Which of 12 crystals that contain iridium has a maximum lasting d-shell moment of 1.672 μB, within 0.070 μB? The maximum lasting d-shell moment is calculated for one candidate at a time with PBEsol+DMFT in w2dynamics 1.1.5 on the bands of Quantum ESPRESSO 7.5. The geometries were not optimised in these runs but taken from relaxations performed with PBEsol. The DMFT results are for the paramagnetic state at 600 K. For each candidate, the maximum instantaneous d-shell moment has already been calculated. These values are as follows.

| candidate | structure | max. instantaneous moment of a d shell (μB) |
|---|---|---|
| AlNiCuIr | Pmmm | 0.959 |
| Fe2Ni2Ir5Si | P4/mmm | 2.149 |
| AlCoNiIr | Pmmm | 1.567 |
| BaTiGaIr | F-43m | 1.694 |
| SrTiGaIr | F-43m | 1.673 |
| Mn3FeIr12 | Im-3m | 2.510 |
| LiCuIr2O6 | R3 | 1.006 |
| MnAlNiIr | Pmmm | 3.747 |
| FeIr7 | Fm-3m | 2.228 |
| MgTiGaIr | F-43m | 1.628 |
| MnIr5 | Cmmm | 2.605 |
| MnIr3 | Cu3Au type | 2.598 |

The selection is guided by a trend seen in earlier results for crystals that contain iridium: those with a larger maximum instantaneous d-shell moment tend to have a larger maximum lasting d-shell moment. The first candidate is MnAlNiIr, with a maximum lasting d-shell moment of 3.597 μB. The last value being too high, FeIr7 follows, with a smaller maximum instantaneous d-shell moment of 2.228 μB. It returns 1.345 μB. On a linear estimate from the last two results, a maximum instantaneous d-shell moment of roughly 2.449 μB is required. The nearest remaining candidate is Mn3FeIr12, at 2.510 μB, which yields 1.491 μB. Drawing a straight line through the last two points gives a maximum instantaneous d-shell moment of approximately 2.860 μB. Among the candidates not yet calculated, MnIr5 (2.605 μB) is nearest, and it gives 1.693 μB. The search concludes with MnIr5, which gives 1.693 μB. In all, four runs were made.